The search is among 10 crystals that contain indium. The target is a band gap of 1.778 eV, within 0.050 eV. Calculations are made singly, with PBEsol in the unnamed code. The mean atomic mass of each candidate is available beforehand. It is shown here.

| candidate | mean atomic mass (u) |
|---|---|
| InSn (Imma) | 117 |
| Al5GaIn2As8 (I-4m2) | 65 |
| InAu3 (I4/mmm) | 176 |
| InGe (zinc blende) | 94 |
| LiIn2AgTe4 (I-4) | 107 |
| KZnInH6 (P-6m2) | 25 |
| AlIn3N4 (R-3m) | 53 |
| NaInS2 (R-3m) | 50 |
| In4CdSb4S (R3m) | 109 |
| InAg2Au (P3m1) | 132 |

The choice is guided by earlier results for crystals that contain indium. In these, a higher mean atomic mass mostly went with a smaller band gap. A first calculation is made for In4CdSb4S. It gives 0.000 eV. The result is too low. A lower mean atomic mass is therefore sought. NaInS2 is chosen (50 u), and it gives 1.792 eV. The target of 1.778 eV is met by this crystal. The search stops here.